Which of 12 crystals of space group P31m has a band gap of 0.86 eV, within 0.20 eV? The band gap was calculated for one candidate at a time with LDA in SIESTA. All calculations start from structures relaxed with PBEsol.

The mean atomic mass is available for all candidates and is tabulated here.

| candidate | mean atomic mass (u) |
|---|---|
| SiGe5C6 | 38.61 |
| Mg2Zn3CdO6 | 37.76 |
| TiOsSb | 119.95 |
| Al2Ga3InSb6 | 92.38 |
| Al5GaN6 | 24.06 |
| TiOsAs | 104.34 |
| Mg3Zn3CdHg5S12 | 73.71 |
| Mg3Zn3Cd4Hg2S12 | 62.69 |
| FeCo3Ni3Pd2 | 69.06 |
| Fe2Co3Ni3Pd | 63.44 |
| Al5InAs6 | 58.27 |
| AlB5N6 | 13.76 |

In earlier results for crystals of space group P31m, crystals with a higher mean atomic mass have mostly shown a smaller band gap. This observation is used to choose among the candidates. Starting with Fe2Co3Ni3Pd, the result is 0.00 eV. As the result falls short of the target, the search moves to a lower mean atomic mass. The next candidate, SiGe5C6 (38.61 u), yields 0.72 eV. Since the value is within the tolerance, this crystal is identified as the one sought, and no further candidates need to be examined.